The aim was to find the pressure at which the mean nearest-neighbour distance of ScVSi2 (Pmma) reached 2.588 Å, within 0.002 Å. This was determined by calculations with PBE in Quantum ESPRESSO 7.5. The runs were restricted to the following settings: 0, 2.5, 5 and 7.5 GPa.

The first run, at 0 GPa, gave 2.601 Å.

It was known that pressure usually brings the atoms closer together. As the value was too high, 5 GPa was chosen next, and it gave 2.576 Å.

From the last two runs, a linear estimate placed the target at roughly 2.6 GPa. The nearest setting available was 2.5 GPa, which gave 2.587 Å.

The target of 2.588 Å was thereby met within the tolerance, and the search ended after three runs.